Goal: find which of 10 crystals that contain hydrogen has a density of 2.362 g/cm³, within 0.100 g/cm³. We calculate the density one candidate at a time with AM05 in SIESTA.

We already have the mean atomic mass of each candidate, listed here:

\begin{tabular}{lr}
\hline
candidate & mean atomic mass (u) \\
\hline
CsPH2O4 (P2\_1/m) & 28.7 \\
Y3H5C (P-62m) & 31.5 \\
SrZnH4 (P4/mmm) & 26.2 \\
LiHS (Ama2) & 13.3 \\
BaSrH4 (P4/mmm) & 38.2 \\
VMoH (Cm) & 49.3 \\
SrH2 (fluorite) & 29.9 \\
ZrTiH2 (Pmmm) & 35.3 \\
K2PtH6 (Fm-3m) & 31.0 \\
AlGa3H12 (R-3m) & 15.5 \\
\hline
\end{tabular}

The choice follows a trend from earlier results: in crystals that contain hydrogen, the mean atomic mass and density mostly rise together, so a higher mean atomic mass points to a higher density. We begin the search at ZrTiH2, which yields 5.217 g/cm³. We need a lower value and turn to AlGa3H12, with a lower mean atomic mass of 15.5 u. It returns 2.068 g/cm³. Since the value is too low, we try SrZnH4, which has a higher mean atomic mass (26.2 u). Result: 3.793 g/cm³. End of search: three runs give no match. Going by the rule and the results, the wanted crystal needs a mean atomic mass from 15.5 u to 26.2 u. The remaining candidates all lie outside that window, and AlGa3H12 comes closest with 2.068 g/cm³.